## Screening crystals that contain silicon for a chosen minimum optical phonon frequency

Task: among 15 crystals that contain silicon, find one whose minimum optical phonon frequency is 55.44 cm⁻¹, within 5.00 cm⁻¹. Candidates are computed one after another. We use PET-OMat-S in UPET 0.3.1. Each candidate's volume per atom was calculated before. The values are listed here.

| candidate | volume per atom (Å³) |
|---|---|
| Ti2VNiSi4 (Pm) | 13.834 |
| SiGe5 (P3m1) | 23.230 |
| Ca2SiO4 (I4/mmm) | 10.903 |
| Ti2Ni3PdSi2 (Pmm2) | 12.866 |
| Si5Ge5Sn2 (P3m1) | 24.221 |
| TiMoSi (P3m1) | 16.122 |
| BaScInSi2 (Cmmm) | 25.065 |
| Si9C (Imm2) | 18.005 |
| Ni3Pd3Si2Ge (P-6) | 13.063 |
| CoPdSi4 (P4/mmm) | 14.345 |
| Lu2Ru3Si5 (Ibam) | 16.012 |
| Si5GePb2 (Cmm2) | 25.462 |
| Co3Pd2Si10 (R-3m) | 14.123 |
| Si4Ge7Pb3 (Cm) | 26.197 |
| NiPdSi2 (Pmn2_1) | 13.633 |

We limit the rule to crystals that contain silicon. For these, earlier results show that a larger volume per atom mostly means a lower minimum optical phonon frequency. The next candidate is chosen accordingly.

1. First candidate: NiPdSi2, with a minimum optical phonon frequency of 101.08 cm⁻¹.
2. This is too high. So a crystal with a larger volume per atom comes next. That is Si9C, with a volume per atom of 18.005 Å³. It gives 118.20 cm⁻¹.
3. Si9C did not behave as expected. Its value moved away from the target. The volume per atom alone does not decide the result. We continue. Since the value was too high, BaScInSi2 was calculated next, as its volume per atom of 25.065 Å³ was larger. The result was 20.75 cm⁻¹.
4. Draw a straight line through the last two points. It meets the target near a volume per atom of 22.552 Å³. SiGe5 is closest, at 23.230 Å³, and yields 55.23 cm⁻¹.

This crystal is the one we were looking for. The search ends.